## Adjusting the number of layers to set the minimum direct gap of MoSe2 (P6_3/mmc)

In this section, the number of layers was sought at which the minimum direct gap of MoSe2 (P6_3/mmc) reached 2.06 eV to within 0.01 eV. The runs were made with HSE06@PBE in GPAW. Before these calculations, the structures had been relaxed with a different method, PBE+D3(BJ). Only the settings 1, 2, 3 and 5 layers were open to calculation.

The search began at 1 layer, where the value came out at 2.17 eV. The first run used the extreme setting at one end of the available range, and its value was already too high. Only settings on one side of it could therefore bring the value down, and the next run used 3 layers, which gave 2.08 eV. The value had moved the right way but not far enough. The next run was made further along, at 5 layers, and gave 2.06 eV. Since the value was within the tolerance, the search concluded, having required three runs in all.